**Controlling the minimum direct gap of GaIn3Se4 (P3m1) with the strain along [1-100] under uniaxial stress**

For GaIn3Se4 (P3m1), we look for the strain along [1-100] under uniaxial stress that brings the minimum direct gap to 0.454 eV, allowing a tolerance of 0.010 eV. Each run is a PBE+D3(BJ) calculation in GPAW. For this question, results are available only for -2, -1, 0, +1 and +2 %.

Our starting point is +1 %. There the result is 0.263 eV. The result falls short of the target, and we do not yet know which way to go. So we try -1 %, where the value is 0.391 eV. A linear estimate from the last two runs points to about -2.0 %. The nearest setting we can use is -2 %, and it gives 0.450 eV. This is within the tolerance, so the search ends here.